Among 13 crystals of four elements, one with a maximum zone-centre phonon frequency without LO shift of 833 cm⁻¹, within 20 cm⁻¹, is sought. Calculations use PBEsol in VASP 6.6.1, one candidate per run.

Candidate volumes per atom from earlier calculations are tabulated below.

\begin{tabular}{lrr}
\hline
candidate & structure & volume per atom (Å³) \\
\hline
ScHf2TaO8 & I-4 & 10.74 \\
ScGaIn4N6 & C2/m & 11.85 \\
Y2ScAlO6 & P-6m2 & 12.52 \\
ZrHfSO & P3m1 & 14.30 \\
CdCu2SiTe4 & I-42m & 27.35 \\
LaZn2SbO6 & R-3 & 13.48 \\
MgGaInTe4 & I-4 & 32.67 \\
CaH12Br2O6 & P321 & 10.35 \\
Al2Ga3As2P3 & R3m & 21.23 \\
BaCaPb2O6 & P4/mmm & 15.28 \\
ScAl2GaN4 & P-42m & 11.61 \\
Li2GaPTe & P4/mmm & 19.59 \\
SrTi2PbO6 & P4mm & 12.09 \\
\hline
\end{tabular}

The choice of candidate follows a trend seen in earlier results for crystals of four elements. There, a larger volume per atom mostly comes with a lower maximum zone-centre phonon frequency without LO shift.

BaCaPb2O6 is calculated first. Its maximum zone-centre phonon frequency without LO shift is 686 cm⁻¹. To raise the value, a crystal with a smaller volume per atom is taken: ZrHfSO, at 14.30 Å³. Its result is 368 cm⁻¹. The value for ZrHfSO is further from the target than before, which the rule of thumb does not predict. Other factors besides the volume per atom apply, and the search proceeds. Since the value falls short of the target, CaH12Br2O6 is chosen next for its smaller volume per atom of 10.35 Å³. Result: 3514 cm⁻¹. A straight line through the last two results places the target at a volume per atom of about 13.72 Å³. Of the remaining candidates, LaZn2SbO6 is nearest, at 13.48 Å³, and gives 660 cm⁻¹. By a linear estimate from the last two results, the target lies at a volume per atom near 13.29 Å³. Y2ScAlO6, at 12.52 Å³, is the closest remaining candidate and gives 825 cm⁻¹. With 825 cm⁻¹, Y2ScAlO6 meets the target of 833 cm⁻¹.